Among 14 crystals that contain antimony, which one reaches a band gap of 0.84 eV within 0.10 eV? mBJ calculations in VASP test one candidate at a time. Structural relaxation preceded these calculations and used PBEsol. The table lists the known mean atomic mass of every candidate.

```
candidate	structure	mean atomic mass (u)
SrSb2O6	P-31m	47.46
InAlSb2	P-4m2	96.33
Al4SbAs2P	P-42m	51.31
Ga2SbAs	P-4m2	84.03
AlSb	wurtzite	74.37
Sr3SbN	Pm-3m	79.73
GeSb2Se4	I-4m2	90.29
Al10Sb3As2P5	Pm	46.99
Ga5SbP4	I-4	59.43
Ta3SbO10	Pmm2	58.90
Ge3Sb4	I-43d	100.70
BiSbTe3	Cc	142.71
Na2LiSb	P6_3mc	43.67
Al3GaSb4	P-43m	79.71
```

The search is guided by a trend seen in earlier results for crystals that contain antimony: where the mean atomic mass is higher, the band gap is mostly smaller. The first candidate is AlSb, with a band gap of 1.56 eV. Since the value lies above the target, GeSb2Se4 is chosen next for its higher mean atomic mass of 90.29 u. It yields 0.00 eV. By a linear estimate, the target lies at a mean atomic mass of about 81.72 u. The next candidate is Sr3SbN, nearest at 79.73 u, with a result of 0.77 eV. This crystal meets the target of 0.84 eV within the tolerance and is the one that was looked for.